Control of the share of Hf replaced by Al to set the mean nearest-neighbour distance of HfB2 (P6/mmm)

Objective: the share of Hf replaced by Al at which HfB2 (P6/mmm) has a mean nearest-neighbour distance of 1.975 Å, to within 0.004 Å. Method: PBEsol as implemented in VASP 6.6.1. Calculations are available only at the following settings: 0, 25, 50, 75 and 100 %.

Starting at 0 %, the calculation returns 2.035 Å.
An extreme setting was tried first. Its result was too high, which leaves only the settings on one side of it. Of these, 25 % is run next and gives 2.007 Å.
Taking the last two results as linear gives about 54 % for the target. The nearest available setting is 50 %, with 1.973 Å.
The target of 1.975 Å is thus reached within tolerance after three runs.